Among 12 cadmium-doped crystals, a substitution energy of 4.196 eV (tolerance 0.100 eV) is sought. Each candidate is calculated in turn with PBE using VASP. Previously calculated distance to the site's neighbours for each candidate:

| candidate | crystal structure | defect | mean distance to neighbours (Å) |
|---|---|---|---|
| GaInSeS | – | Cd-doped, sheet, cell of 36 atoms | 2.5811 |
| Sc3GaN4 | Pmm2 | Cd-doped, cell of 32 atoms | 2.3401 |
| Al3Pt2 | P-3m1 | Cd-doped, cell of 30 atoms | 2.7276 |
| AlIn2As2P | P3m1 | Cd-doped, cell of 24 atoms | 2.5971 |
| AlIr | P3m1 | Cd-doped, −3% biaxial strain in the (0001) plane, cell of 32 atoms | 2.7503 |
| In2Ni3S2 | R-3m | Cd-doped, cell of 28 atoms | 2.8143 |
| Mg2Zn3O5 | R3m | Cd-doped, cell of 30 atoms | 2.1988 |
| InF3 | R-3c | Cd-doped, cell of 32 atoms | 2.1841 |
| Al3GaIn2N6 | P3m1 | Cd-doped, cell of 48 atoms | 2.2054 |
| Ga2InBP4 | P3m1 | Cd-doped, cell of 32 atoms | 2.4915 |
| Al3NiCu | P3m1 | Cd-doped, cell of 30 atoms | 2.7550 |
| ZnSnAsP | Pmm2 | Cd-doped, cell of 32 atoms | 2.5990 |

Trend from earlier results, limited to cadmium-doped crystals: larger distance to the site's neighbours, mostly lower substitution energy. Candidates are picked accordingly.

1. The first candidate is Cd-doped Al3GaIn2N6, with a calculated substitution energy of 3.323 eV.
2. This is too low, so the next candidate has a smaller distance to the site's neighbours: Cd-doped InF3, with 2.1841 Å. It gives 4.256 eV.

This is the crystal sought, and the search ends.